The task is to find the pressure at which the density of KGeAsCl2 (P-6m2) reaches 3.19 g/cm³, within 0.02 g/cm³. This is determined by calculations with LAK in VASP 6.6.1. Calculations are available only at the following settings: 0, 1.5, 3 and 4.5 GPa.

A first calculation at 0 GPa yields 2.92 g/cm³. The last value is too low. Because pressure raises the density, the search moves to 1.5 GPa. The result there is 3.06 g/cm³.

A straight line through the last two runs reaches the target at about 2.9 GPa. The nearest available setting is 3 GPa, which gives 3.19 g/cm³. The result is within the tolerance, so no further runs are needed. Total: three runs.